This search looks for the pressure that gives Si3Ge2SnC2 (Amm2) a volume per atom of 15.609 Å³, within 0.040 Å³. Each run is a calculation with SCAN in VASP 6.6.1. The calculations could be run only at 0, 1.5, 3 and 6 GPa.

A first run at 0 GPa returns 16.377 Å³. The result is too high. Basic physics says that pressure lowers the volume per atom. This makes 3 GPa the sensible next setting. It returns 15.953 Å³. The last two runs define a straight line. It hits the target at roughly 5.4 GPa. At 6 GPa, the nearest setting, the value is 15.585 Å³. The value falls within the tolerance. With three runs, the search is complete.